Search for the share of Ga replaced by B at which GaAlN2 (P3m1) reaches a given volume per atom

At which share of Ga replaced by B does the volume per atom of GaAlN2 (P3m1) reach 9.9 Å³, within 0.1 Å³? Calculations with PBEsol in Quantum ESPRESSO answer this. Each run must use one of the following settings: 0, 33.3, 66.7 and 100 %.

The first run, at 0 %, gives 10.9 Å³. The first run was made at an end of the range, and its value exceeds the target. This leaves settings on one side only, and 66.7 %, run next, gives 8.9 Å³.

The last two runs give a linear estimate of about 33 %, so the next run is at 33.3 %, the nearest available setting. It gives 9.9 Å³. The result lies within the tolerance of the target, and the search stops after three runs.